Target: a band gap of 0.58 eV, tolerance 0.10 eV, among 10 crystals that contain antimony. The calculations use PBE in Quantum ESPRESSO and treat one candidate at a time. The following list shows the mean atomic mass, known for all candidates.

| candidate | structure | mean atomic mass (u) |
|---|---|---|
| AlGa5SbN5 | Cm | 47.28 |
| CuAuSb2 | P-3m1 | 126.01 |
| Al2Ni3Sb2 | Cm | 67.65 |
| Ba2ScSbO6 | Fm-3m | 53.74 |
| CoSbO3 | P4mm | 45.74 |
| Ga4In4Sb4AsP3 | P3m1 | 87.07 |
| Al4Sb2AsP | R3m | 57.17 |
| Na2NbSbO6 | Fm-3m | 35.66 |
| Al5GaSb2As3P | Pm | 58.66 |
| Li2NbSbO6 | R-3 | 32.45 |

For crystals that contain antimony, earlier results link a higher mean atomic mass to a smaller band gap in most cases. The search uses this to pick candidates.

The first calculation treats Al2Ni3Sb2 and yields 0.00 eV.

Since the value is too low, we choose Ba2ScSbO6, whose mean atomic mass is lower at 53.74 u. Its result is 3.23 eV.

A straight line through the last two results puts the target at a mean atomic mass of about 65.15 u. Of the remaining candidates, Al5GaSb2As3P comes closest (58.66 u) and gives 0.57 eV.

That is within the tolerance, so this crystal is the one sought. The search stops here.